In this exercise we look for the biaxial strain in the (001) plane at which GeSnS2 (Cm) has a density of 5.046 g/cm³, within 0.008 g/cm³. The calculations are done with LDA in CP2K. Runs are available only at -1.5, -0.75, 0, +0.75 and +1.5 %, and no intermediate settings may be used.

A first calculation at -1.5 % yields 5.117 g/cm³.
So far the value is too high. Since stretching a crystal usually lowers its density, the next setting should lie on the side that corrects this, and we therefore try -0.75 %, which gives 5.084 g/cm³.
A straight line through the last two runs reaches the target at about +0.11 %. The nearest available setting is 0 %, and it gives 5.047 g/cm³.
This falls within the tolerance, and with it the search ends after three runs in all.

To close the exercise, the table below summarizes each run in the sequence in which it was made.

| strain (%) | density (g/cm³) |
|---|---|
| -1.5 | 5.117 |
| -0.75 | 5.084 |
| 0 | 5.047 |